**Screening crystals of space group R3 for a chosen minimum direct gap**

The task: find which of 9 crystals of space group R3 reaches a minimum direct gap of 5.22 eV, within 0.10 eV, calculating one candidate at a time with HSE06@PBE in GPAW 26.7.0. The structures were relaxed beforehand with LDA.

The candidates and their known mean atomic mass are as follows:

| candidate | mean atomic mass (u) |
|---|---|
| Li2TaSbO6 | 41.26 |
| Al2GaInS6 | 43.09 |
| Mg2GeSnO6 | 33.59 |
| Al3GaO6 | 24.67 |
| Li2NbBiO6 | 41.18 |
| Li2NbSbO6 | 32.45 |
| MgZnGe2O6 | 33.09 |
| Al2GaInSe6 | 71.23 |
| Al2GaInO6 | 33.45 |

In earlier results for crystals of space group R3, mean atomic mass and minimum direct gap mostly move in opposite directions, a higher mean atomic mass coming with lower values of minimum direct gap. The next candidate is chosen accordingly. For Al2GaInS6, the first candidate, the minimum direct gap is 2.96 eV. The value is too low, so Al3GaO6 is tried next for its lower mean atomic mass of 24.67 u. It gives 7.10 eV. A straight line through the last two results puts the target at a mean atomic mass of about 33.03 u. Of the crystals left, MgZnGe2O6 comes nearest (33.09 u), and it gives 5.28 eV. That meets the target of 5.22 eV, and the search stops after three runs.